AlAs (zinc blende): adjusting share of As replaced by P to reach a set density

We looked for the share of As replaced by P at which AlAs (zinc blende) has a density of 3.143 g/cm³, to within 0.070 g/cm³, using PET-OMAD-S+D3(BJ) in UPET 0.3.1. The possible settings were 0, 25, 50, 75 and 100 %, and runs were restricted to these.

The first run, at 75 %, gave 2.793 g/cm³.

Because the value was too low and one run gave no direction, we made a second run at 100 %. It came out at 2.410 g/cm³.

Drawing a straight line through the last two results put the target near 52 %. The closest setting we could use was 50 %. It gave 3.151 g/cm³.

This was within the tolerance, so the search ended after three runs.